The question is at which strain along [0001] under uniaxial stress the transverse strain of MgZnO2 (P3m1) reaches 1.0 %, within 0.1 %. Calculations with PBEsol in VASP answer it. Runs are available only at the following settings: -3, -1.5, +1.5 and +3 %.

Run one is at +3 %. It gives -0.9 %. It is known that a crystal that is stretched in one direction usually shrinks across it. The value reached so far is too low. The next run therefore uses -1.5 %. Its result is 0.5 %.

The last two runs define a straight line. It meets the target at about -3.1 %. At -3 %, the nearest setting, the value is 1.0 %. The tolerance is met. The search is complete after three runs.